We look for the thickness of a film with (100) faces that brings the ionisation energy of Pb3O4 (Pbam) to 6.60 eV (tolerance 0.01 eV), using LDA in CP2K 2026.2. Structure relaxation precedes these calculations and uses HSE06. Runs are possible only at 6.8, 10.2, 13.6 and 17 Å.

At 13.6 Å, the first result is 6.55 eV. That is too low. One run does not show which way to go, so a second run follows at 10.2 Å. It gives 6.60 eV. That is within the tolerance. The search ends after two runs.